Locating a prescribed band gap within crystals that contain gallium

Which of 14 crystals that contain gallium has a band gap of 0.884 eV, within 0.090 eV? The band gap is calculated with PBE in FLEUR, one candidate at a time. Before these calculations, all structures had been relaxed with PBEsol. Known beforehand for all candidates is the mean atomic mass, given here:

```json
[
  {"candidate": "Sc2GaInO6 (P-3m1)", "mean atomic mass (u)": 37},
  {"candidate": "Sc2AlGaIn2N6 (Cm)", "mean atomic mass (u)": 42},
  {"candidate": "GaAlAs2 (R-3m)", "mean atomic mass (u)": 62},
  {"candidate": "GaInSbN (P4/mmm)", "mean atomic mass (u)": 80},
  {"candidate": "GaMo3 (Pm-3n)", "mean atomic mass (u)": 89},
  {"candidate": "Sc4AlGaN6 (Cmmm)", "mean atomic mass (u)": 30},
  {"candidate": "Ga2InN3 (Imm2)", "mean atomic mass (u)": 49},
  {"candidate": "Li2ZnGaAg4 (P4/mmm)", "mean atomic mass (u)": 73},
  {"candidate": "GaInTe2 (I222)", "mean atomic mass (u)": 110},
  {"candidate": "GaSn2 (fluorite)", "mean atomic mass (u)": 102},
  {"candidate": "ScGa2InN4 (Imma)", "mean atomic mass (u)": 44},
  {"candidate": "Sc3GaN4 (P4/mmm)", "mean atomic mass (u)": 33},
  {"candidate": "Al2GaInN4 (I-4)", "mean atomic mass (u)": 37},
  {"candidate": "Al3GaO6 (R-3)", "mean atomic mass (u)": 25}
]
```

Earlier results for crystals that contain gallium show that those with a higher mean atomic mass mostly have a smaller band gap. This guides the choice of candidates.

First, Ga2InN3 is calculated. Result: 0.747 eV.

Too low. A crystal with a lower mean atomic mass is chosen, ScGa2InN4 (44 u), and gives 0.910 eV.

The search ends with this crystal.